Target: a uniaxial stress of 2.0 GPa for Ba3In2O6 (I4/mmm), within 0.3 GPa. Setting varied: strain along [001] under uniaxial stress. Method: PBEsol in VASP. Only the settings -2.4, -1.2, +1.2 and +2.4 % can be used here, so any value in between has to be judged from these runs.

Starting at -1.2 %, we obtain -1.6 GPa.
The current value is too low, and more stretching needs more tensile stress. This points to +1.2 % as the next setting. The run gives 1.5 GPa.
The last change helped but fell short. Pushing on to +2.4 % yields 2.9 GPa.
Neither +1.2 % nor +2.4 % gives a result within the tolerance, although the target of 2.0 GPa falls between them and no setting lies in between. The nearer one is +1.2 %, with 1.5 GPa. Linear interpolation suggests the target would be reached at about +1.6 %.

The following table gives each run in turn, in the same order as they were made.

```
strain (%)  uniaxial stress (GPa)
-1.2                         -1.6
1.2                           1.5
2.4                           2.9
```